Finding the thickness of a film with (100) faces that gives LaGa2Ni (Cmmm) the wanted work function

So here's the problem: for LaGa2Ni (Cmmm), what thickness of a film with (100) faces gives a work function of 3.695 eV, to within 0.020 eV? We'll work it out with r2SCAN calculations in the unnamed plane-wave code. We took the structures as relaxed with PBE and then ran the calculations on them. We can only run the calculation at a fixed set of settings, namely 4.3, 6.4, 8.5 and 10.7 Å.

So first we try 10.7 Å. That gives 3.848 eV.

So the opening run was at the edge of the range, and it gave too high a value. There is no room to go further out, which means every remaining candidate is on one side. We take 8.5 Å next and get 3.777 eV.

That went the right way without reaching the target. Going further, to 6.4 Å, gives 3.700 eV.

Since this is within the tolerance of the target value, there is no need for another run.